Calculations with PBE+D3(BJ) in VASP are used to find, among 12 crystals that contain gallium, a crystal with a maximum zone-centre phonon frequency without LO shift of 326.80 cm⁻¹, within 9.00 cm⁻¹. The candidates are treated one at a time.

The bulk modulus of each candidate is known from earlier calculations and is listed in the following table.

\begin{tabular}{lr}
\hline
candidate & bulk modulus (GPa) \\
\hline
Ga3InTe2Se2 (P3m1) & 27.7 \\
GaIn3TeSe3 (P3m1) & 26.2 \\
Ga4TeSe3 (P3m1) & 30.4 \\
Ga3InTe4 (P3m1) & 25.9 \\
GaSe (P-6m2) & 30.9 \\
Ga2TeSe (P6\_3mc) & 28.9 \\
GaIn3Te2Se2 (P3m1) & 25.8 \\
GaInS2 (P-6m2) & 31.7 \\
AlGaSeS (P3m1) & 33.1 \\
GaIn3TeSe3 (Pm) & 26.8 \\
GaBAsN (P-6m2) & 74.2 \\
GaInSe3 (R3m) & 36.4 \\
\hline
\end{tabular}

Earlier results for crystals that contain gallium show that those with a higher bulk modulus mostly also have a higher maximum zone-centre phonon frequency without LO shift. This tendency guides the choice of candidates here.

Starting with GaIn3Te2Se2, the calculated maximum zone-centre phonon frequency without LO shift is 237.81 cm⁻¹. The result is below the target, which points to a crystal with a higher bulk modulus. For AlGaSeS, with a bulk modulus of 33.1 GPa, the value obtained is 474.26 cm⁻¹. Linear estimation from the two latest results indicates a bulk modulus of about 28.5 GPa. Of those remaining, Ga2TeSe (28.9 GPa) is the nearest, and it gives 288.17 cm⁻¹. A straight line through the last two results places the target at a bulk modulus of about 29.8 GPa. Of the remaining candidates, Ga4TeSe3 comes nearest, with 30.4 GPa, and it gives 296.05 cm⁻¹. This value is too low, so a crystal with a higher bulk modulus is considered next: GaInS2, whose bulk modulus is 31.7 GPa. It gives 332.17 cm⁻¹. With this result, the crystal sought has been found, the target of 326.80 cm⁻¹ having been met after five runs.